Finding the biaxial strain in the (0001) plane that gives ZrMoS4 (P-6m2) a chosen mean nearest-neighbour distance

At which biaxial strain in the (0001) plane does the mean nearest-neighbour distance of ZrMoS4 (P-6m2) reach 2.5219 Å, within 0.0010 Å? Calculations with rev-vdW-DF2 in VASP answer this. Calculations are available only at 0, +1, +2 and +3 %.

A first run at 0 % yields 2.4948 Å.

So far the result is too low, and stretching a crystal usually moves its atoms apart. The search therefore continues with +2 %, giving 2.5130 Å.

Through the last two results, a straight line meets the target at about +3.0 %, so the next run is at +3 %. It gives 2.5226 Å.

That is close enough to 2.5219 Å. The search needed three runs in all.